## Which of the films with (11-20) faces that contain nitrogen has the wanted electron affinity

The goal is an electron affinity of 3.3 eV, with a tolerance of 0.1 eV, among 11 films with (11-20) faces that contain nitrogen. We work through them one by one with PBEsol calculations in VASP.

Each candidate's band gap is already known from earlier calculations, and the table shows them.

```
candidate	crystal structure	film	band gap (eV)
InAlN2(11-20)	R3m	4.9 Å	0.520
MgSiN2(11-20)	R3m	7.7 Å	1.522
Ga2In2SbAsN2(11-20)	–	7 Å, Sb at the surface	0.168
Zn7Al7P5S7N2(11-20)	–	13 Å, N at the surface	1.686
GaIn2AsN2(11-20)	P3m1	3.6 Å	1.465
AlGaAsN(11-20)	R3m	5.3 Å	0.507
GaIn3N4(11-20)	R3m	6.9 Å	0.713
GaBN2(11-20)	R3m	8.6 Å	2.057
Al2CuSiN4(11-20)	P-6m2	6.3 Å	0.431
Ga5In3Sb2N10(11-20)	–	8 Å, Sb at the surface	1.342
Sc2Ga5In3N10(11-20)	–	8 Å, Sc at the surface	1.379
```

Among films with (11-20) faces that contain nitrogen, a larger band gap has mostly gone with a smaller electron affinity in earlier results, so we can use the band gap as a guide. So we try Al2CuSiN4(11-20) first, and the electron affinity is 4.8 eV. Since that's too high, we look for a larger band gap. For GaBN2(11-20) the band gap is 2.057 eV, and the result is 3.3 eV. This result falls within the tolerance, which makes this crystal the one being looked for.